For ZnCO3 (R-3c), the band gap depends on the biaxial strain in the (10-10) plane. Runs with HSE06@PBE in GPAW find the biaxial strain in the (10-10) plane that gives 5.722 eV, within 0.006 eV. The crystal structures were relaxed beforehand with PBE, a different method. The choice of setting is limited to -3, -2, -1 and 0 %.

At -2 %, the first run gives 5.711 eV. Below the target. One point gives no direction. Second run at -3 %: 5.739 eV. Between -3 % and -2 % there is no further setting. The target 5.722 eV lies between their results. Neither is within the tolerance. We report -2 % as the closest, with 5.711 eV. A straight line through the two results gives about -2.4 %.